The question here is at which share of O replaced by N the lattice parameter a of SiGeO4 (P-42_1m) reaches 4.3698 Å, within 0.0020 Å. We answer it with MACE-MPA-0 calculations in MACE 0.3.16. The available settings are 0, 3.12, 6.25 and 12.5 %, and no others can be run.

We start at 12.5 % and get 4.3746 Å. With the first run at one end of the range and its value too high, the remaining choices all lie on one side. Running 6.25 % gives 4.3639 Å. The search ends without a match. The target of 4.3698 Å lies between the results for 6.25 % and 12.5 %, which are neighbouring settings, but neither result is within the tolerance. The closest is 12.5 % with 4.3746 Å. A straight line between the two results would reach the target at about 9.7 %.